# Biaxial strain in the (001) plane needed for a chosen density in V3WO8 (Cmmm)

The density of V3WO8 (Cmmm) should come to 6.47 g/cm³, give or take 0.01 g/cm³. We vary the biaxial strain in the (001) plane and compute the density with PBEsol in VASP 6.6.1. We can only run the calculations at -2, -1, 0, +1 and +2 %.

First run: 0 %, giving 6.35 g/cm³. The current value is too low, and stretching a crystal usually lowers its density. We therefore try -1 % and get 6.41 g/cm³.

A straight line through the last two runs reaches the target near -2.0 %. The closest available setting is -2 %, which gives 6.48 g/cm³. The target is met at -2 %, with 6.48 g/cm³, after three runs.